This section describes a search among 11 crystals of the Cu3Au type for one whose bulk modulus equals 31.78 GPa, within 6.00 GPa. Each candidate is calculated individually with CHGNet 0.3.0 in the chgnet package.

Values of the mean nearest-neighbour distance from earlier calculations are available for each candidate and are shown in the table below.

```json
[
  {"candidate": "ZnAg3", "mean nearest-neighbour distance (Å)": 2.8977},
  {"candidate": "InPt3", "mean nearest-neighbour distance (Å)": 2.8643},
  {"candidate": "NbCo3", "mean nearest-neighbour distance (Å)": 2.5827},
  {"candidate": "Fe3Sn", "mean nearest-neighbour distance (Å)": 2.7013},
  {"candidate": "YIn3", "mean nearest-neighbour distance (Å)": 3.2891},
  {"candidate": "Fe3Ge", "mean nearest-neighbour distance (Å)": 2.5463},
  {"candidate": "AlPt3", "mean nearest-neighbour distance (Å)": 2.7753},
  {"candidate": "GaPt3", "mean nearest-neighbour distance (Å)": 2.7905},
  {"candidate": "Mg3Cd", "mean nearest-neighbour distance (Å)": 3.1470},
  {"candidate": "MgZr3", "mean nearest-neighbour distance (Å)": 3.1717},
  {"candidate": "MgPd3", "mean nearest-neighbour distance (Å)": 2.8103}
]
```

Among crystals of the Cu3Au type, a larger mean nearest-neighbour distance has mostly been found together with a lower bulk modulus in earlier results, and the search is directed accordingly.

The first calculation is carried out for MgPd3 and yields a bulk modulus of 125.08 GPa. Since the result exceeds the target, the next candidate should have a larger mean nearest-neighbour distance. Mg3Cd, at 3.1470 Å, is selected and yields 35.31 GPa. This crystal is therefore the one sought, and the search ends after two runs.